To find a crystal among 15 crystals that contain gallium with a band gap of 3.303 eV (within 0.100 eV), candidates were calculated one after another at the rev-vdW-DF2 level using VASP 6.6.1. The crystal structures used in these calculations had previously been relaxed at the r2SCAN level.

The mean atomic mass of each candidate, which was already known, is listed in the following table.

| candidate | structure | mean atomic mass (u) |
|---|---|---|
| Ga2BP3 | P3m1 | 40.53 |
| AlGa3InN5 | R3m | 42.10 |
| Ga2CoNi | P4mm | 64.27 |
| Ga2BP3 | Cmc2_1 | 40.53 |
| ScGaO3 | P6_3/mmc | 32.54 |
| Ga2O3 | R-3c | 37.49 |
| Ga2CoNi | P4/mmm | 64.27 |
| MgAlGaO4 | Cm | 26.43 |
| Ga4SbAs3 | Cm | 78.18 |
| GaInCu2Se4 | I-4 | 78.44 |
| AlGa3InP5 | R3m | 50.58 |
| Al2GaBi3 | Imm2 | 125.10 |
| CsGaS2 | C2/c | 66.69 |
| MgGa2O4 | R3m | 32.54 |
| Ga3BAs3N | Cm | 57.34 |

For crystals that contain gallium, earlier results indicate that the band gap is mostly smaller where the mean atomic mass is higher. We use this to guide the choice. For the first candidate, AlGa3InP5, the calculation gives 1.010 eV. With the result below the target, we turned to MgAlGaO4, whose mean atomic mass of 26.43 u is lower, and found 3.260 eV. With this result, the search has found the crystal it was looking for, after two runs.